Screening crystals of space group I4/mmm that contain silicon by mean nearest-neighbour distance: a guide for beginners

Suppose we need a crystal with a mean nearest-neighbour distance of 2.340 Å, within 0.005 Å, and we have 9 crystals of space group I4/mmm that contain silicon to choose from. The mean nearest-neighbour distance is calculated with r2SCAN+rVV10 in the unnamed plane-wave code, one candidate at a time. Before calculating anything, we collect the known mean atomic mass of every candidate in a table.

| candidate | mean atomic mass (u) |
|---|---|
| YFe2Si2 | 51.4 |
| CeCo2Si2 | 62.8 |
| Co2Pd3Si10 | 47.9 |
| PrNi2Si2 | 62.9 |
| Co2Ni3Si10 | 38.3 |
| Co2Pt3Si10 | 65.6 |
| Co2Ru3Si10 | 46.8 |
| NbSi2 | 49.7 |
| Si | 28.1 |

For crystals of space group I4/mmm that contain silicon, earlier results suggest that a higher mean atomic mass usually goes together with a larger mean nearest-neighbour distance. This gives us a useful hint about which candidate to try next.

For NbSi2, the first candidate, the result is 2.675 Å. The result is too high. Following our rule, we turn to Si, which has a lower mean atomic mass of 28.1 u, and obtain 2.339 Å. Since this result falls within the tolerance, we have found the crystal that matches 2.340 Å, after two runs.